### The share of Te replaced by Se needed for a given electron affinity of BiSb3Te6 (single layer)

Here I looked for the share of Te replaced by Se that gives BiSb3Te6 (single layer) an electron affinity of 4.472 eV, allowing a deviation of 0.050 eV. All runs used PBEsol+D3(BJ) in PySCF. Before these calculations, the structures were relaxed with PBEsol, which is a different method from the one used for the values here. One thing to be aware of is that the setting cannot be varied freely. Runs are possible at 33.3, 50, 83.3 and 100 % and at no other values.

Starting at 100 %, the value is 5.136 eV. Starting at an extreme setting has a useful consequence here: the value was too high, so every remaining candidate lies on the same side. The next run used 50 % and returned 4.491 eV. That is close enough to 4.472 eV, so no further runs were needed.